Candidates among crystals of space group C2/m that contain oxygen for a set maximum atomic spin moment

The target is a maximum atomic spin moment of 2.374 μB with a tolerance of 0.080 μB, among 12 crystals of space group C2/m that contain oxygen. Calculations use PBEsol in Quantum ESPRESSO 7.5, one candidate at a time. Each candidate's density of states near the Fermi level is already available from earlier calculations, as shown here.

| candidate | DOS within 0.2 eV of the Fermi level (states/eV per atom) |
|---|---|
| Sr2HfRuO6 | 0.3 |
| LiNiO2 | 0.3 |
| MgCo3O4 | 0.7 |
| Ca2ScRuO6 | 0.2 |
| LiAlCo2O4 | 0.4 |
| Li2AlNiO4 | 0.3 |
| AlRuSb2O6 | 0.3 |
| Sr2NbRuO6 | 0.3 |
| ScFeBi2O6 | 0.4 |
| Sr2ZrRuO6 | 0.3 |
| V2FeO6 | 0.5 |
| Na2VMoO4 | 0.4 |

The choice follows a trend from earlier results for crystals of space group C2/m that contain oxygen: where the density of states near the Fermi level is higher, the maximum atomic spin moment is mostly larger as well.

The first candidate is LiNiO2, with a maximum atomic spin moment of 0.708 μB. This is too low, so the next candidate has a higher density of states near the Fermi level: V2FeO6, at 0.5 states/eV per atom. It gives 3.294 μB. The value is too high. Moving to a lower density of states near the Fermi level, we take LiAlCo2O4, whose density of states near the Fermi level is 0.4 states/eV per atom, and obtain 2.453 μB. This crystal is the match, and the search concludes.